### Which biaxial strain in the (0001) plane gives Ti2InC (P6_3/mmc) the wanted mean nearest-neighbour distance

This section looks for the biaxial strain in the (0001) plane at which the mean nearest-neighbour distance of Ti2InC (P6_3/mmc) is 2.3660 Å, within 0.0020 Å. All runs use PET-OMat-S in UPET. The accessible settings are limited to -1, 0, +1 and +2 %, and no intermediate values can be run.

At 0 %, the first run gives 2.3565 Å. At this stage the value is too low. Given that stretching a crystal usually moves its atoms apart, +1 % is the setting to try next, and it gives 2.3665 Å. The search is complete, since this value is within the tolerance. For exactly 2.3660 Å, interpolation between runs gives about +0.95 %.